Looking for the right elastic constant C12 among crystals with the bcc structure

Here we have 11 crystals with the bcc structure, and we want the one whose elastic constant C12 is 160.8 GPa, within 7.0 GPa. We'll compute elastic constant C12 candidate by candidate with SevenNet-0 in SevenNet 0.13.0. Earlier calculations give us the mean nearest-neighbour distance for each candidate, listed here:

```
candidate  mean nearest-neighbour distance (Å)
Mo                                       2.743
Sc                                       3.183
Ti                                       2.816
Au                                       2.874
Ag                                       2.865
Bi                                       3.457
Ba                                       4.260
Ta                                       2.876
Ca                                       3.779
Mg                                       3.094
Na                                       3.641
```

Here's a helpful pattern: among crystals with the bcc structure, the mean nearest-neighbour distance and the elastic constant C12 tend to move in opposite directions. A larger mean nearest-neighbour distance mostly means a lower elastic constant C12.

1. First up is Sc: 43.3 GPa.
2. This is too low. A crystal with a smaller mean nearest-neighbour distance is next. This is Ti, with a mean nearest-neighbour distance of 2.816 Å. It gives 91.7 GPa.
3. Too low. Next is Mo, whose mean nearest-neighbour distance is smaller at 2.743 Å, and it gives 217.3 GPa.

So here's where we ended up after three runs. Going by the results and the rule we searched with, the crystal we want should have a mean nearest-neighbour distance between 2.743 Å and 2.816 Å. None of the candidates we haven't tried falls in that window, though. The closest we got was Mo, at 217.3 GPa.